We want to know at which biaxial strain in the (001) plane the volume per atom of AlGaO3 (Cm) reaches 10.44 Å³, within 0.02 Å³. We answer this with PET-OMat-S calculations in UPET 0.3.1. Runs are available at -1.5, -0.75, 0, +0.75 and +1.5 % and at no other settings.

At 0 %, the starting point, the calculation yields 10.31 Å³. The value obtained so far is too low. Since stretching a crystal usually gives it more volume, the next run uses +1.5 %, which gives 10.55 Å³. The linear estimate from the last two runs is about +0.81 %. The nearest setting we can use is +0.75 %, and it gives 10.43 Å³. With this result inside the tolerance, we stop after three runs.